Screening crystals that contain molybdenum by formation energy

The aim was to find which of 12 crystals that contain molybdenum had a formation energy of -0.455 eV/atom, within 0.020 eV/atom. The formation energy was calculated for one candidate at a time with rev-vdW-DF2 in Quantum ESPRESSO. Each candidate's volume per atom, as obtained in earlier calculations, is given in the following table.

| candidate | volume per atom (Å³) |
|---|---|
| NbMo2Te4Se2 (P3m1) | 25.03 |
| ZrMoTe4 (P-6m2) | 27.80 |
| Mo2Te3Se (P3m1) | 24.27 |
| W3MoTe4Se4 (P3m1) | 23.03 |
| Mo3TeSe5 (Cm) | 21.46 |
| Ta2Mo2Se7S (P3m1) | 21.01 |
| TiMo3Se8 (P-6m2) | 20.79 |
| ZrMo3S8 (P-6m2) | 18.89 |
| TiMoTe3S (P3m1) | 24.49 |
| Mo2Te3S (P3m1) | 23.47 |
| WMoTe4 (Cm) | 25.78 |
| Mo3Te2Se4 (P-3m1) | 22.03 |

The choice of candidates followed a trend seen in earlier results for crystals that contain molybdenum: where the volume per atom was larger, the formation energy was mostly higher as well. The first candidate was Ta2Mo2Se7S, with a calculated formation energy of -0.787 eV/atom. Below target, so the search moved to a larger volume per atom: TiMoTe3S (24.49 Å³) gave -0.609 eV/atom. A linear estimate from the last two results placed the target near a volume per atom of 27.50 Å³. The closest candidate left was ZrMoTe4, at 27.80 Å³, which gave -0.459 eV/atom. It matched -0.455 eV/atom within the tolerance, which identified it as the crystal looked for. The search took three runs.